# Exercise: finding a target density among crystals of three elements

Using MACE with MACE-MPA-0, we calculate the density of 14 crystals of three elements, one at a time, looking for a value of 4.1 g/cm³ within 0.4 g/cm³.

The table below lists the mean atomic mass of each candidate, which is already known.

| candidate | structure | mean atomic mass (u) |
|---|---|---|
| NbW4C5 | P-6m2 | 89 |
| Pt5SiSn | P4/mmm | 160 |
| Al4CoPt | I422 | 60 |
| YAlPd | P-62m | 74 |
| Hf2InN | P6_3/mmc | 121 |
| Pt6SiGe2 | P-6 | 149 |
| SiGe6Sn | Pm | 73 |
| TaSi3C4 | P3m1 | 39 |
| Zn2SnS3 | P3m1 | 58 |
| Mn3Ni4Pd | Cmmm | 63 |
| Ta3Nb3Ga2 | Pmm2 | 120 |
| GaInAs2 | Pmc2_1 | 84 |
| CsAu3Se2 | P-3m1 | 147 |
| AlFe2Co3 | P-3m1 | 53 |

Previous work on crystals of three elements shows that a higher mean atomic mass mostly comes with a higher density, which gives us a sensible order in which to try the candidates. The search begins with CsAu3Se2, for which the result is 7.2 g/cm³. The result is above the target, so we move to a crystal with a lower mean atomic mass. We choose Ta3Nb3Ga2 (120 u), which gives 11.6 g/cm³. The result for Ta3Nb3Ga2 moved away from the target, against the rule of thumb, so the mean atomic mass is not all that matters. The search continues. To bring the value down, we pick a crystal with a lower mean atomic mass: Zn2SnS3, at 58 u. This gives 4.0 g/cm³. That is within the tolerance, so the search ends here after three runs.